Which of the crystals that contain antimony has the wanted longitudinal speed of sound

The task is to find, among 13 crystals that contain antimony, one with a longitudinal speed of sound of 3.7 km/s, within 0.1 km/s. Candidates are calculated one by one with PET-OMat-S+D3(BJ) in UPET 0.3.1. Already known for all candidates is the mean atomic mass, listed here:

| candidate | mean atomic mass (u) |
|---|---|
| Ga4In4Sb4As3P (P3m1) | 92.56 |
| Ga3SbAsP (Cm) | 72.80 |
| AlIn3Sb3P (R3m) | 95.96 |
| Ga2SbAs (P3m1) | 84.03 |
| LuY2Ni3Sb3 (P3m1) | 99.35 |
| Cs5Sr2Sb3 (I4/mmm) | 120.51 |
| Al5Sb3Te3 (Pmm2) | 80.27 |
| AlGa2Sb2As (Imm2) | 80.81 |
| InAlSb2 (R3m) | 96.33 |
| Al3Ga3Sb3As2P (P31c) | 69.68 |
| Ga2InSb3 (C222) | 103.26 |
| Ga2B2Sb2AsP (Pm) | 63.81 |
| CrSbO4 (Cmcm) | 39.63 |

Among crystals that contain antimony, those with a higher mean atomic mass mostly have a lower longitudinal speed of sound. We use this trend to choose the next candidate. Al5Sb3Te3 is calculated first and gives 3.9 km/s. Above target. We move to a higher mean atomic mass and calculate AlGa2Sb2As, at 80.81 u. This gives 4.4 km/s. Contrary to the rule of thumb, AlGa2Sb2As moved the result away from the target. The mean atomic mass does not account for everything. More candidates follow. Since the result is too high, the next choice is Ga2InSb3, with a higher mean atomic mass of 103.26 u. The calculation gives 3.7 km/s. Its result lies within the tolerance of the target value, 3.7 km/s. This crystal is the one sought.